# Search for a given maximum zone-centre phonon frequency without LO shift in crystals of three elements

Aim: among 14 crystals of three elements, find one with a maximum zone-centre phonon frequency without LO shift of 489.6 cm⁻¹, within 20.0 cm⁻¹. Candidates are calculated one by one with PET-OMat-S+D3(BJ) in UPET 0.3.1.

Earlier calculations give the mean nearest-neighbour distance of each candidate:

| candidate | mean nearest-neighbour distance (Å) |
|---|---|
| GaInP2 (P3m1) | 2.4100 |
| SiPbAs2 (R3m) | 2.4589 |
| Hf3Se5S (Cm) | 2.6191 |
| MgCdTe2 (P3m1) | 2.7921 |
| Cd3Br4Cl2 (P-1) | 2.7219 |
| HgPbSe2 (P3m1) | 2.7240 |
| GaIn3Se4 (P3m1) | 2.6194 |
| CdPbTe2 (R3m) | 2.8898 |
| Al2AsP (Pmn2_1) | 2.3818 |
| TiWO5 (I4mm) | 1.8721 |
| In2AsP (R3m) | 2.5769 |
| ZnPbTe2 (P-6m2) | 2.7911 |
| Ga4Se3S (R3m) | 2.4400 |
| MgB2Cl8 (P-3m1) | 1.9066 |

The choice is guided by earlier results for crystals of three elements: a larger mean nearest-neighbour distance has mostly come with a lower maximum zone-centre phonon frequency without LO shift.

First up is HgPbSe2, at 168.2 cm⁻¹.

Since the result falls short of the target, the next candidate is chosen with a smaller mean nearest-neighbour distance. This is Al2AsP, with a mean nearest-neighbour distance of 2.3818 Å, and its calculation yields 435.3 cm⁻¹.

The result is too low. Next comes MgB2Cl8, whose mean nearest-neighbour distance is smaller (1.9066 Å). It gives 756.2 cm⁻¹.

Search closed without a match. The results so far and the search rule place the wanted crystal at a mean nearest-neighbour distance between 1.9066 Å and 2.3818 Å, but none of the untried candidates falls in that range. The closest result was that of Al2AsP, at 435.3 cm⁻¹.